To find the thickness of a film with (001) faces that brings the work function of Cd (fcc) to 4.165 eV (within 0.009 eV), a series of PBE calculations was run in Quantum ESPRESSO. Only the following settings can be checked: 6.8, 9, 11.3 and 13.5 Å.

At 11.3 Å, the starting point, the result is 4.146 eV. That is too low, and one run does not show which way to go. A second run at 9 Å gives 4.048 eV. The value moved away from the target. At 13.5 Å, on the other side, it is 4.168 eV. Since this is within tolerance, the search ends after three runs.